To find the pressure at which the lattice parameter c of NiPdPt2Si4 (Pm) is 5.84 Å, within 0.01 Å, I ran a series of calculations with PBEsol in GPAW 26.7.0. The settings open to us are 0, 2, 4 and 8 GPa, and no other values can be run.

The first run, at 0 GPa, gave 5.91 Å. The value so far was too high, and since pressure usually shortens the lattice parameters, the next setting had to lie on the side that corrects this. I chose 2 GPa, which gave 5.89 Å. Drawing a straight line through the last two results puts the target at roughly 7.0 GPa. The closest setting I could use was 8 GPa, and there the result was 5.84 Å. Since this lies within the tolerance, the search was complete after three runs.